Objective: the strain along [1-100] under uniaxial stress at which MoSe2 (P6_3/mmc) has a minimum direct gap of 1.380 eV, to within 0.005 eV. Method: LDA as implemented in PySCF 2.15.1. Input structures were relaxed with rev-vdW-DF2 in a separate step. Calculations are available only at the following settings: 0, +0.8, +1.6 and +2.4 %.

Starting at +2.4 %, the calculation returns 1.344 eV. With the first result, obtained at the end of the range, lying below the target, the remaining candidates all lie on one side. +1.6 % follows and yields 1.378 eV. This agrees with the target within the tolerance. The search ends after two runs.